Among 14 crystals of space group P6_3/mmc, we search for one with an elastic constant C44 of 459.36 GPa within 4.00 GPa, calculating each candidate separately with PBE in the unnamed plane-wave code.

Earlier calculations provide the mean nearest-neighbour distance of each candidate, as listed below.

| candidate | mean nearest-neighbour distance (Å) |
|---|---|
| ScIn3C3 | 2.2907 |
| InCuO2 | 1.9377 |
| ScGa3C3 | 2.1014 |
| GaInS3 | 2.4818 |
| C | 1.5420 |
| La2Ge | 3.2079 |
| ScTl3C3 | 2.3736 |
| AlW3C2 | 2.2443 |
| Na2Se | 2.9741 |
| AlCuO2 | 1.8913 |
| Na2Te | 3.1865 |
| La2Sn | 3.3410 |
| RbNiCl3 | 2.6427 |
| InCuSe2 | 2.3958 |

For crystals of space group P6_3/mmc, earlier results show that a larger mean nearest-neighbour distance mostly goes with a lower elastic constant C44, and the choice of candidates followed this trend.

We start with InCuSe2, which gives an elastic constant C44 of 2.88 GPa. This is too low, so a crystal with a smaller mean nearest-neighbour distance is next: C, whose mean nearest-neighbour distance is 1.5420 Å. It gives 458.61 GPa. The search stopped here, since this crystal gives the required value within the tolerance.